We want a crystal with a longitudinal speed of sound of 5.920 km/s, to within 0.100 km/s, from a list of 10 crystals that contain lithium. The calculations, with PET-OMat-S in UPET 0.3.1, go one candidate at a time.

Previous calculations have established the volume per atom of every candidate. These values are collected in the following table.

```
candidate,structure,volume per atom (Å³)
LiAlCo4Se8,F-43m,19.01
Li5MgP,P4/mmm,18.48
LiLa2ZnIn2,P-6m2,26.64
Li2Al,Cmcm,16.31
LiYTe2,R3m,37.61
Li2AgN,P4/mmm,16.03
Li2SeS,P6_3mc,17.93
LiAg3Pt2H4,C2,11.75
Li2TaCo3O8,R-3m,9.89
LiCdSb,P6_3mc,25.21
```

For crystals that contain lithium, earlier results suggest a useful rule: where the volume per atom is larger, the longitudinal speed of sound is mostly lower. This helps decide which candidate to try.

Starting with Li2SeS, we find a longitudinal speed of sound of 4.371 km/s.

The result is below the target. Turning to a crystal with a smaller volume per atom, we pick Li2TaCo3O8 (9.89 Å³) and get 5.966 km/s.

The target of 5.920 km/s has now been reached closely enough, and this crystal ends the search after two runs.